Tuning the bulk modulus of ZnAlAsS (R3m) by share of As replaced by P

Exercise: at which share of As replaced by P does the bulk modulus of ZnAlAsS (R3m) reach 75 GPa, within 1 GPa? Calculations with PBEsol in VASP answer this. Only the settings 0, 33.3, 66.7 and 100 % can be used for runs.

A first run at 100 % yields 81 GPa.
An end setting was used first and its value is too high. Only one side is left to search, and 66.7 % comes next, with 78 GPa.
Drawing a straight line through the last two points puts the target near 33 %. We run the nearest setting, 33.3 %, and get 75 GPa.
The result meets the target 75 GPa within the tolerance, so no further run is needed.